**Finding the biaxial strain in the (100) plane that gives LaGaAs (I-4m2) the right volume per atom**

Calculations with PBEsol in VASP 6.6.1 are used to track down the biaxial strain in the (100) plane at which the volume per atom of LaGaAs (I-4m2) comes to 22.539 Å³, allowing a margin of 0.030 Å³. Runs are available at -3, -2, -1 and 0 % and at no other settings.

At 0 %, the opening run comes out at 22.957 Å³.

So far the result is too high. Physics offers a guide here: stretching a crystal usually gives it more volume. Following that hint, the next run uses −1 % and yields 22.821 Å³.

On a linear estimate, the target lies at about −3.1 %. The nearest setting that can be used is −3 %, and it gives 22.484 Å³.

Since the results at −3 % and −1 % bracket the target, the search moves to −2 %, in between them, and obtains 22.639 Å³.

In the end no setting hits the mark. The neighbouring settings −3 % and −2 % give results that bracket the target of 22.539 Å³, yet neither falls within the tolerance. The closer of the two is −3 %, at 22.484 Å³, and a straight line between the two results would reach the target at roughly −2.6 %.

For reference, all of these runs are collected here in the sequence in which they were made.

```
strain (%)  volume per atom (Å³)
0                         22.957
−1                        22.821
−3                        22.484
−2                        22.639
```